### Hg2SO4 (P2/c): biaxial strain in the (001) plane needed for a given volume per atom

For Hg2SO4 (P2/c), the question is which biaxial strain in the (001) plane gives a volume per atom of 17.32 Å³ within 0.03 Å³. Each run is a rev-vdW-DF2 calculation in VASP 6.6.1. The entries for this crystal cover -1.2, 0, +1.2 and +2.4 % and no other settings.

At 0 %, the starting point, the result is 17.05 Å³. The last result is too low. As stretching a crystal usually gives it more volume, the next candidate is +1.2 %, whose run gives 17.21 Å³. Drawing a straight line through the last two runs puts the target near +2.0 %. The closest available setting is +2.4 %, which gives 17.38 Å³. Neither +1.2 % nor +2.4 %, two neighbouring settings, gives a result within the tolerance, although the target of 17.32 Å³ lies between them. Setting +2.4 % is closer, with 17.38 Å³. The target would be reached at about +2.0 % on a straight line between the two.